We wanted to find the pressure at which the minimum direct gap of CS14 (R-3m) came to 3.599 eV, within 0.010 eV, and answered this with r2SCANh calculations in the unnamed plane-wave code. We took the crystal structures as previously relaxed with HSE06+D3. The available settings were 0, 0.5, 1 and 2 GPa, and no calculations were made between or beyond them.

The search started with a run at 1 GPa, which gave 3.460 eV.

The value was too low. Since one run could not tell us the direction, we tried 0 GPa next and obtained 3.596 eV.

This was within the tolerance of the target, and the search ended after two runs.